## Searching crystals of space group C2/m that contain oxygen for a chosen lattice thermal conductivity at 300 K

To find a lattice thermal conductivity at 300 K of 3.5 W/(m K), within 0.8 W/(m K), among 8 crystals of space group C2/m that contain oxygen, we evaluate the candidates one at a time with PBEsol in the unnamed code.

The following table reports the Debye temperature of each candidate as known from earlier calculations.

| candidate | elastic Debye temperature (K) |
|---|---|
| Lu2Si2O7 | 466.28 |
| Si3GeO8 | 1018.66 |
| NbAlO4 | 621.17 |
| Ca2Nb2O7 | 383.39 |
| Ba2Nb2O7 | 233.83 |
| Sr2Nb2O7 | 310.07 |
| GeSn3O8 | 557.00 |
| Y2Si2O7 | 544.59 |

Among crystals of space group C2/m that contain oxygen, a higher Debye temperature mostly goes with a higher lattice thermal conductivity at 300 K, as earlier results show. The search uses this to pick candidates.

1. A calculation for NbAlO4, the first candidate, yields 15.9 W/(m K).
2. That is too high, so the next candidate has a lower Debye temperature: Ca2Nb2O7, at 383.39 K. It gives 4.6 W/(m K).
3. The last two results, joined by a straight line, reach the target at a Debye temperature of about 360.24 K. Next comes Sr2Nb2O7, the closest left at 310.07 K, which gives 3.0 W/(m K).

This crystal is the one the search looks for, so the search ends.